This section describes a search among 13 films with (010) faces for an electron affinity of 3.5 eV, allowing 0.1 eV. Candidates are calculated one at a time with r2SCAN in GPAW. For each candidate, the band gap is already known from earlier calculations, and we list it below.

| candidate | crystal structure | film | band gap (eV) |
|---|---|---|---|
| Si3Sn(010) | Fmm2 | 9.6 Å, H-capped | 1.0 |
| CsGeBr2Cl(010) | Cm | 4.0 Å | 3.9 |
| YNbO4(010) | Imm2 | 6.6 Å | 4.7 |
| HfSiO4(010) | Cmmm | 13.1 Å | 2.2 |
| GeSnN2(010) | Ima2 | 3.8 Å | 1.2 |
| Na2SeO4(010) | Fddd | 12.9 Å | 4.0 |
| AlIn2SbP2(010) | Imm2 | 8.6 Å | 0.9 |
| CaCl2(010) | Pnnm | 16.0 Å | 5.8 |
| CuAgS(010) | Pnma | 7.9 Å | 1.8 |
| Al2InSb3(010) | Imm2 | 6.7 Å | 0.2 |
| Ta2O5(010) | Cmmm | 6.6 Å | 2.4 |
| PbSO3(010) | P2_1/m | 10.6 Å | 3.4 |
| Al2GaSb3(010) | Imm2 | 19.6 Å | 0.9 |

To guide the choice, we rely on earlier results for films with (010) faces: in these, a larger band gap is mostly found together with a smaller electron affinity.

For Al2InSb3(010), the first candidate, the calculation yields 4.8 eV. Too high. Following the rule of thumb, we move to a larger band gap and calculate Ta2O5(010) (2.4 eV), which gives 3.5 eV. With this value inside the tolerance, the search is complete after two runs, and this crystal is the one sought.